# A screen of crystals that contain niobium for a chosen c-axis Drude plasma energy

We search 12 crystals that contain niobium for one with a c-axis Drude plasma energy of 3.478 eV, within 0.200 eV, computing candidates one by one with r2SCAN in the unnamed code. Known values of the Fermi velocity, taken from earlier calculations, are given for all candidates in the table.

| candidate | mean Fermi velocity (×10⁵ m/s) |
|---|---|
| NbAlRh2 (P4/mmm) | 6.019 |
| TaNb (P4/nmm) | 5.347 |
| NbAl2Ir (P4/mmm) | 5.096 |
| TaNbSi2 (P-6m2) | 4.133 |
| NbC (NiAs type) | 4.485 |
| NbMo3 (P4/mmm) | 7.446 |
| NbVBC (P3m1) | 5.529 |
| NbVB (P3m1) | 3.539 |
| NbVCS (R3m) | 3.088 |
| NbAu3 (P4/mmm) | 6.282 |
| NbNi3 (I4/mmm) | 4.213 |
| NbVC (P3m1) | 2.624 |

Earlier results for crystals that contain niobium show that those with a higher Fermi velocity mostly have a higher c-axis Drude plasma energy. This guides the choice of candidates.

Starting from TaNbSi2, the calculated c-axis Drude plasma energy is 5.769 eV. The value lies above the target. Next is NbVC, whose Fermi velocity of 2.624 ×10⁵ m/s is lower, and it gives 2.937 eV. The linear estimate from the last two results is a Fermi velocity of about 2.912 ×10⁵ m/s. NbVCS, with 3.088 ×10⁵ m/s, is nearest among those left and gives 2.311 eV. The result of NbVCS moved away from the target, against the rule of thumb, so Fermi velocity is not all that counts. The search continues. Since the result falls short, the next pick has a higher Fermi velocity: NbVB at 3.539 ×10⁵ m/s, yielding 3.533 eV. With this result, the crystal that was looked for is found after four runs.